The question here is at which biaxial strain in the (001) plane the density of SnPb3Se4 (Cmmm) reaches 7.41 g/cm³, within 0.01 g/cm³. We answer it with PBE calculations in GPAW. Keep in mind that calculations can be run only at -1.5, -0.75, 0, +0.75 and +1.5 %, so the answer has to be one of these settings.

At 0 %, the first calculation gives 7.47 g/cm³.

The result so far is too high, and stretching a crystal usually lowers its density. On that basis the search continues with +1.5 %, which returns 7.33 g/cm³.

From the last two runs, a linear estimate gives about +0.64 %. At +0.75 %, the nearest available setting, the result is 7.41 g/cm³.

This meets the target of 7.41 g/cm³ within the tolerance, so no further runs are needed.